### A target Young's modulus among crystals of three elements

Here the target is a Young's modulus of 87.88 GPa, within 6.00 GPa. There are 10 crystals of three elements to choose from. We work through them one at a time with SevenNet-l3i5 in SevenNet 0.13.0.

We start from known values. Earlier calculations give the volume per atom listed here for each candidate.

```
candidate,structure,volume per atom (Å³)
Ga4InSb5,Cm,30.93
Zr3Ta2C5,P-6m2,12.93
TiSiC2,P6_3mc,11.89
ZnSiO3,R3c,8.73
PdRuSi2,P2_1,13.55
TiTaW,Imma,17.10
EuGaO3,C2/m,14.46
WMo2O9,Cmmm,15.58
NbTeF2,P4/mmm,23.34
ZrFeP,P-62m,14.22
```

We use a rule from earlier results for crystals of three elements. A larger volume per atom usually comes with a lower Young's modulus. This guides the choice.

First up is Zr3Ta2C5, with a result of 131.28 GPa. The result is above the target. We move to TiTaW, with a larger volume per atom of 17.10 Å³. Its result is 147.83 GPa. This goes the wrong way. TiTaW breaks the rule of thumb, which shows that the volume per atom alone does not decide. The search continues. A larger volume per atom should bring the value down. So we try NbTeF2, at 23.34 Å³. The result is 90.43 GPa. So this crystal is the one sought. We stop here.